The Fermi velocity as a search criterion across crystals that contain tungsten

We search 13 crystals that contain tungsten for a Fermi velocity of 7.944 ×10⁵ m/s. The tolerance is 0.200 ×10⁵ m/s. Candidates are calculated one after the other with MS2 in VASP. The structures come from an earlier relaxation with PBE.

We already know the mean atomic mass of all candidates. The table shows it.

```
candidate  structure  mean atomic mass (u)
ZrWN2           R-3m                    76
WMo             R-3m                   140
NbW2            Fmmm                   154
TaW2            Fmmm                   183
WMo        CsCl type                   140
VW              Cmmm                   117
WMo           P2_1/m                   140
WMoN2           P3m1                    77
RuWCN           Pmm2                    78
TiW2            Fmmm                   139
W2Mo            Fmmm                   155
RuW           P4/mmm                   142
TiWC            P3m1                    81
```

In earlier results for crystals that contain tungsten, a higher Fermi velocity mostly comes with a higher mean atomic mass. Candidates are chosen with this in mind. The search begins with WMoN2, which gives 3.566 ×10⁵ m/s. Below the target, the search moves to a higher mean atomic mass and takes NbW2 (154 u). This gives 7.955 ×10⁵ m/s. With 7.955 ×10⁵ m/s, NbW2 meets the target.